# Finding the pressure that gives GaAs (zinc blende) a target volume per atom

Target: a volume per atom of 23.577 Å³ for GaAs (zinc blende), within 0.070 Å³. The setting varied is pressure, and each run is carried out with PBE in VASP 6.6.1. No intermediate settings are available, as runs are limited to 0, 1, 2 and 3 GPa.

The first run, at 0 GPa, gives 23.747 Å³. Because pressure lowers the volume per atom and the current value is too high, the workflow selects 2 GPa as the next setting. It returns 23.034 Å³.

The target is enclosed by the results at 0 GPa and 2 GPa. An intermediate setting, 1 GPa, returns 23.375 Å³. The workflow reports no suitable setting. The target, 23.577 Å³, falls between the results of the adjacent settings 0 GPa and 1 GPa, and neither is within the tolerance. 0 GPa is the closer, giving 23.747 Å³. A linear estimate puts the crossing at about 0.5 GPa.